The biaxial strain in its plane at which As2Te3 (single layer) reaches a set ionisation energy

At which biaxial strain in its plane does the ionisation energy of As2Te3 (single layer) come to 4.80 eV, within 0.01 eV? The search answers this with WC calculations in GPAW 26.7.0. Before these calculations, all structures were relaxed with r2SCAN. Calculations are available only at 0, +1.2, +2.4 and +4.8 %.

The starting point is 0 %. There the value is 4.62 eV. The first run used an extreme setting. Its value was too low. Only settings on one side remain. The next run uses +1.2 %. It gives 4.72 eV. The last two runs define a straight line. It meets the target at about +2.2 %. The next run is at +2.4 %, the nearest available setting, and gives 4.80 eV. The tolerance is met. The search took three runs in total.

Below, each run appears as one row. The rows follow the order in which the runs were made.

| strain (%) | ionisation energy (eV) |
|---|---|
| 0 | 4.62 |
| 1.2 | 4.72 |
| 2.4 | 4.80 |